At which biaxial strain in the (001) plane does MgV3Cu3Pd (P4mm) have a density of 7.500 g/cm³? A deviation of up to 0.010 g/cm³ is accepted. The search uses PBEsol calculations run in VASP 6.6.1. Only the settings -2.4, -1.2, 0, +1.2 and +2.4 % are available for runs.

A first run at 0 % gives 7.430 g/cm³.

Status: the value is too low. Known relation: stretching a crystal usually lowers its density. Next setting: -1.2 %. Result: 7.496 g/cm³.

The tolerance is met. The search concludes with two runs in total.